## Tuning the band gap of GeBiSbTe4 (single layer) by biaxial strain in its plane

This section determines the biaxial strain in its plane at which the band gap of GeBiSbTe4 (single layer) reaches 0.26 eV, within 0.02 eV, using PBE calculations in FLEUR. Runs can be carried out at -2, -1, 0, +1 and +2 %, and at no other setting.

The first run, at 0 %, gives 0.34 eV. This value is too high, and a single run does not show which direction to take, so a second run is made at +2 %. It gives 0.15 eV. A straight line through the last two runs reaches the target at about +0.8 %. The nearest available setting is +1 %, which gives 0.25 eV. With the result inside the tolerance, the search is complete after three runs.